ZrHfTi2O8 (C2/m): reaching a target in-plane stress by varying the biaxial strain in the (100) plane

Which biaxial strain in the (100) plane gives ZrHfTi2O8 (C2/m) an in-plane stress of 2.1 GPa? A result within 0.3 GPa counts as a hit. Runs are made with SevenNet-0+D3(BJ) in SevenNet 0.13.0. The calculations can be done only at -1, -0.5, +0.5 and +1 %.

We begin with -1 %. This gives -2.5 GPa. The last result was too low. The next step follows from the fact that more stretching needs more tensile stress. We therefore try -0.5 %. The run gives -1.3 GPa. A straight line through the last two runs reaches the target at about +0.92 %. The nearest available setting is +1 %. It gives 2.6 GPa. One result at -0.5 % and one at +1 % enclose the target. The next setting, +0.5 %, lies between them. It gives 1.3 GPa. No setting meets the tolerance. The neighbouring settings +0.5 % and +1 % bracket the target of 2.1 GPa. The closest result comes from +1 % and is 2.6 GPa. A straight line between the two results gives about +0.81 % for the target.